The task is to find the share of Ge replaced by Pb at which GeSiC2 (P3m1) has a density of 4.7 g/cm³, within 0.2 g/cm³. Calculations with PBEsol, run in VASP, provide the answer. The available runs cover 0, 33.3, 66.7 and 100 % and nothing in between.

The search opens at 100 %, where the result is 7.7 g/cm³. The search began at one boundary of the settings, where the value proved too high. Moving to the only side left, it tries 66.7 % and finds 6.9 g/cm³. That step went the right way but not far enough, so the next run goes further, to 33.3 %. It gives 5.9 g/cm³. The value moved toward the target without reaching it. Going further on, to 0 %, gives 4.7 g/cm³. This result falls inside the tolerance, and the search stops here.